Which biaxial strain in the (11-20) plane gives SiGe4Sn (P3m1) a mean nearest-neighbour distance of 2.467 Å, within 0.001 Å, is the question here, and calculations with GFN1-xTB in tblite settle it. We restrict the runs to -2.25, -1.5, -0.75 and 0 %, and no intermediate settings are computed.

The first run, at 0 %, gives 2.489 Å.

The value so far is too high. Since stretching a crystal usually moves its atoms apart, the search moves to -0.75 %, which gives 2.478 Å.

A straight line through the last two runs reaches the target at about -1.50 %. The nearest available setting is -1.5 %, and it gives 2.467 Å.

With this result inside the tolerance, the search concludes.